Aim: find the biaxial strain in its plane at which PtSnS4 (single layer) has a mean nearest-neighbour distance of 2.457 Å, within 0.001 Å, using PBE in SIESTA 5.4.2. We can run at 0, +1.2, +2.4 and +3.6 % only.

First run at 0 %: 2.448 Å. Stretching a crystal usually moves its atoms apart. With the current value too low, the next setting is +1.2 %, which yields 2.457 Å. With this result inside the tolerance, the search is complete.